We look for the biaxial strain in the (001) plane that brings the maximum zone-centre phonon frequency without LO shift of HfTiO4 (I-4m2) to 654.94 cm⁻¹, allowing a deviation of 5.00 cm⁻¹. Each run uses PBEsol in VASP. Runs are possible at -2.4, -1.2, 0, +1.2 and +2.4 % and at no other setting.

The first run, at 0 %, gives 683.56 cm⁻¹. Since the result is too high and one point alone does not give a direction, a second run follows at −2.4 %. The result is 734.81 cm⁻¹. A straight line through the last two runs reaches the target at about +1.3 %. The nearest available setting is +1.2 %, which gives 654.77 cm⁻¹. That result is close enough to 654.94 cm⁻¹, and the search stops after three runs.